# Dependence of the density of MoB (I4_1/amd) on strain along [001] under uniaxial stress

This section finds the strain along [001] under uniaxial stress giving MoB (I4_1/amd) a density of 8.57 g/cm³, within 0.01 g/cm³, using r2SCAN calculations in the unnamed plane-wave code. No runs are provided outside the set 0, +1, +2 and +3 %.

At 0 %, the first calculation yields 8.61 g/cm³. +1 % is chosen next. The value so far is too high, and stretching a crystal usually lowers its density. The run with +1 % gives 8.57 g/cm³. This value meets the target within the tolerance, and the search is finished after two runs.